This search looked among 12 crystals of space group C2 that contain tellurium for one with a band gap of 0.27 eV, within 0.05 eV. Candidates were calculated one after another using LDA in SIESTA.

Before the search, the volume per atom of each candidate was already known from earlier calculations:

```
candidate,volume per atom (Å³)
Al2Cu2TeS3,19.6
LiSbTe2,27.5
Ga2Cu2TeS3,19.9
ZnCd2Te3,31.3
Zn2Cd4TeS5,23.6
Li2Ga2TeS3,21.3
Te8S,30.5
Ga2Au2TeS3,22.2
NaIn2CuTe2Se2,29.1
In2CuAuTe2Se2,28.1
Mg2Ag4SiGeTe8,29.9
In2CuAgTe2Se2,28.1
```

For crystals of space group C2 that contain tellurium, earlier results indicated that the band gap is mostly smaller where the volume per atom is larger. This was used to pick candidates.

The search started from Ga2Au2TeS3, which gave 0.89 eV. The value exceeded the target, so the search moved to a larger volume per atom, taking LiSbTe2 (27.5 Å³). It gave 0.28 eV. With this, the crystal matching 0.27 eV had been found, after two runs.